A target density of states near the Fermi level among films that contain titanium

Here we search 8 films that contain titanium for one whose density of states near the Fermi level comes to 1.85 states/eV per atom within 0.04 states/eV per atom. Calculations with PBEsol in Quantum ESPRESSO are run for one candidate at a time. The table below lists the mean nearest-neighbour distance for each candidate, taken from earlier calculations.

| candidate | crystal structure | film | mean nearest-neighbour distance (Å) |
|---|---|---|---|
| Ti4Al2CN(10-10) | P-3m1 | 10.4 Å | 2.22 |
| Ti2N(001) | I4_1/amd | 8.8 Å | 2.04 |
| Ti3Ag(0001) | P6_3/mmc | 7.2 Å | 2.79 |
| Ti9Se2(010) | Pbam | 7.7 Å | 2.65 |
| TiNbO4(100) | Cmmm | 9.9 Å | 1.92 |
| HfTi2N3(001) | Immm | 9.2 Å | 2.08 |
| TiRuO4(100) | Cmmm | 6.4 Å | 1.87 |
| TiO(010) | C2/m | 6.2 Å | 2.00 |

Our choice was guided by earlier results for films that contain titanium, which show that those with a larger mean nearest-neighbour distance mostly also have a higher density of states near the Fermi level.

First we calculate TiRuO4(100), which gives 0.69 states/eV per atom. That is too low. The next candidate should have a larger mean nearest-neighbour distance, so we choose Ti9Se2(010), with 2.65 Å, and obtain 1.53 states/eV per atom. That lies below the target, so we move to Ti3Ag(0001), which has a larger mean nearest-neighbour distance of 2.79 Å. The calculation gives 1.85 states/eV per atom. This crystal is therefore the one we set out to find, with 1.85 states/eV per atom as the target, and no further candidates needed checking.